Tuning the strain normal to the plane of Si (diamond): a search over biaxial strain in the (111) plane

To find the biaxial strain in the (111) plane giving Si (diamond) a strain normal to the plane of -0.82 % (tolerance 0.08 %), a series of r2SCAN calculations was carried out in VASP 6.6.1. Runs can be carried out at -2, -1, +1 and +2 %, and nowhere in between.

Starting at -2 %, the result is 0.86 %. At this stage the result is too high. It is known that a crystal that is stretched in a plane usually gets thinner across it, so the search moved to +1 %, which gave -0.40 %.

A linear estimate from the last two runs puts the target at roughly +2.0 %. The closest setting available is +2 %, and it gives -0.77 %. This meets the target within the tolerance, so the search is complete after three runs.